Search over biaxial strain in the (001) plane for a prescribed mean nearest-neighbour distance in ZrTaPb2O6 (P4/mmm)

Target: a mean nearest-neighbour distance of 2.173 Å (tolerance 0.001 Å) for ZrTaPb2O6 (P4/mmm), adjusted through the biaxial strain in the (001) plane. Method: PBEsol, Quantum ESPRESSO. Within this data set, the setting takes the values -2.25, -1.5, -0.75 and 0 % only.

A first run was made at 0 %. It gives 2.187 Å. The value obtained so far is too high, and stretching a crystal usually moves its atoms apart. The search therefore moved to -1.5 %, where the result is 2.173 Å. This meets the target within the tolerance, so the search terminates.